Task: find the pressure at which the minimum direct gap of BaTi2PbO6 (Fm-3m) reaches 2.01 eV, within 0.01 eV. Each run calculates the minimum direct gap with AM05 in SIESTA 5.4.2. The structures were relaxed beforehand with PBEsol. Calculations can be run at 0, 4, 8, 12 and 16 GPa and at no other settings.

A first run at 12 GPa yields 1.97 eV. The value is too low. With only one run the direction is unknown, so the next run probes 8 GPa and gives 1.93 eV.

A straight line through the last two runs reaches the target at about 16.0 GPa. The nearest available setting, 16 GPa, gives 2.00 eV. With this result inside the tolerance, the search for 2.01 eV is complete.